Matching a required maximum gap near the Fermi level within point defects in crystals that contain silicon

The task in this entry is to find, among 10 point defects in crystals that contain silicon, one whose maximum gap near the Fermi level is 0.536 eV within 0.090 eV. Each candidate is calculated separately with PBE in GPAW. For each candidate, the table gives its change in volume per atom from earlier calculations.

```
candidate	crystal structure	defect	change in volume (%)
Si5GeN8	I-4	In-doped, cell of 28 atoms	4.457
SiGeO4	Cmmm	Sb-doped, cell of 24 atoms	8.399
Si7Ge8Sn	Cm	Sb-doped, cell of 32 atoms	2.365
Si2GeN4	R3m	O-doped, cell of 28 atoms	1.597
Si4Ge	R-3m	B-doped, cell of 30 atoms	-3.030
Si5Ge3	Pm	8.33% As	-0.162
Ni2SiO4	spinel	Al-doped, cell of 28 atoms	-0.437
Si7SnC8	Cm	7.14% Bi	4.225
Si	diamond	Ga-doped, cell of 32 atoms	0.590
Si2N2O	Cmc2_1	8.33% Bi	4.552
```

Earlier results for point defects in crystals that contain silicon show that those with a larger change in volume per atom mostly have a larger maximum gap near the Fermi level, and I use this to guide the choice. The first candidate is Sb-doped SiGeO4, and its maximum gap near the Fermi level comes out as 1.289 eV. Since the result lies above the target, I choose a candidate with a smaller change in volume per atom. It is Si2N2O with 8.33% Bi (4.552 %), and the result is 2.966 eV. Contrary to the rule of thumb, Si2N2O with 8.33% Bi lands further from the target. The change in volume per atom evidently does not decide everything, and the search goes on. To bring the value down I take B-doped Si4Ge, whose change in volume per atom of -3.030 % is smaller. It yields 0.488 eV. The search is complete after three runs, since this is the crystal sought.